This part of the report searches 14 crystals that contain indium for one with a band gap of 1.00 eV, within 0.09 eV, and the band gap of each candidate is calculated in turn with r2SCAN in the unnamed code. These calculations start from crystal structures which had been relaxed with PBE beforehand.

The following table gives the mean atomic mass of each candidate, which was known before the search.

```
candidate	structure	mean atomic mass (u)
InAlSb2	R3m	96.3
GaIn4P5	R3m	68.4
Ca2In2O5	Ima2	43.3
LiInTl2F6	Fm-3m	64.5
YInN2	P4/mmm	57.9
LiInO	P-42m	45.9
AlGaInN3	Cm	42.3
In2CuAu6Pd	P3m1	158.1
In3Ag2Au3Pd4	Imm2	131.4
Sr4In2PN	Amm2	78.1
Sc7InN8	C2/m	33.8
AlGa3In4O12	R3	44.4
In2Ni3Sb2	Cm	92.7
In2SbP	P3m1	95.6
```

Among crystals that contain indium, previous results suggest that when the mean atomic mass is higher, the band gap is mostly smaller, so this relation was used to select candidates.

The first calculation was done for In2Ni3Sb2, and the result is 0.00 eV.

This is too low, so the next candidate should have a lower mean atomic mass: LiInTl2F6, with a mean atomic mass of 64.5 u, which gives 4.54 eV.

According to a straight line through the last two results, a mean atomic mass of about 86.5 u should meet the target. The closest of the remaining crystals is Sr4In2PN, with 78.1 u, which gives 0.00 eV.

The last two results give a straight line that reaches the target at a mean atomic mass of roughly 75.1 u, and GaIn4P5, whose mean atomic mass of 68.4 u is nearest among those left, gives 0.74 eV.

Because none of the untried candidates has a mean atomic mass between 64.5 u and 68.4 u, which is where the results and the search rule place the wanted crystal, we stopped after four runs. The closest value belonged to GaIn4P5, namely 0.74 eV.